**Search over biaxial strain in the (001) plane for a chosen maximum zone-centre phonon frequency without LO shift of TiO2 (P4_2/mnm)**

This search looks for the biaxial strain in the (001) plane at which the maximum zone-centre phonon frequency without LO shift of TiO2 (P4_2/mnm) hits 813 cm⁻¹ to within 2 cm⁻¹, using r2SCAN+D3(BJ) as implemented in the unnamed code. The setup allows runs at -1, -0.5, 0, +0.5 and +1 % and at nothing in between.

Our first setting is 0 %. It gives 821 cm⁻¹. Too high, but one point says nothing about the direction. A second run at -1 % gives 840 cm⁻¹. A straight line through the last two runs reaches the target at about +0.42 %. The nearest setting we can use is +0.5 %, and it gives 812 cm⁻¹. That meets the target of 813 cm⁻¹ within the tolerance, so no further runs are needed.

Below is the full list of runs, in the same order as they were made.

```
strain (%)  max. phonon at Γ, no LO shift (cm⁻¹)
0                                            821
-1                                           840
0.5                                          812
```